Among 8 crystals that contain zinc, I looked for one with a Young's modulus of 190.8 GPa (within 5.0 GPa), calculating candidates one by one with r2SCAN in the unnamed code.

From earlier calculations, the volume per atom is already available for all candidates:

```
candidate  structure  volume per atom (Å³)
ZnGeAs2        I-42d                 22.55
K2ZnCdSb2      P-6m2                 33.13
Zn4TeSe2S      I-42m                 23.22
Zn2AgAu      Heusler                 15.50
HfZn2SiO6         R3                  9.95
Zn2CdS3       P6_3mc                 21.41
ZnPt          P4/mmm                 14.15
Zn5HgTe5S       P3m1                 28.11
```

For crystals that contain zinc, previous results indicate that the volume per atom and the Young's modulus tend to move in opposite directions: where the volume per atom is larger, the Young's modulus is mostly lower. This informs the order of candidates.

The calculation for Zn2CdS3, the first candidate, gives 70.6 GPa. Since the result is below the target, I chose a crystal with a smaller volume per atom, namely HfZn2SiO6 (9.95 Å³), which gave 289.9 GPa. A linear estimate from the last two results points to a volume per atom near 15.13 Å³. The closest remaining candidate is Zn2AgAu, at 15.50 Å³, which gives 73.7 GPa. Draw a straight line through the last two points. It reaches the target at a volume per atom of roughly 12.49 Å³. ZnPt, at 14.15 Å³, is the closest match left. It gives 192.7 GPa. With this result, the crystal sought has been found, after four runs.